Search among crystals of the NiAs type for a given maximum instantaneous d-shell moment

A maximum instantaneous d-shell moment of 2.222 μB, within 0.090 μB, is the target for a search among 9 crystals of the NiAs type. The calculations use PBEsol+DMFT in w2dynamics, one candidate after another. The geometries used here had been relaxed with PBEsol. DMFT describes the paramagnet at 600 K.

From earlier calculations, the candidates have the following values of maximum lasting d-shell moment:

```
candidate,max. lasting moment of a d shell (μB)
NiS,0.2
MnSe,4.0
NbS,0.1
MoAs,0.1
FeSe,1.6
CrS,2.9
NiTe,0.1
NiSe,0.2
MoP,0.1
```

Among crystals of the NiAs type, a larger maximum lasting d-shell moment has mostly gone with a larger maximum instantaneous d-shell moment in earlier results, and the search uses this as a guide. For the first candidate, MnSe, the maximum instantaneous d-shell moment comes out as 4.104 μB. Since the value lies above the target, FeSe is chosen next for its smaller maximum lasting d-shell moment of 1.6 μB. It yields 2.230 μB. The result lies within the tolerance, so this crystal is the one sought. The search took two runs.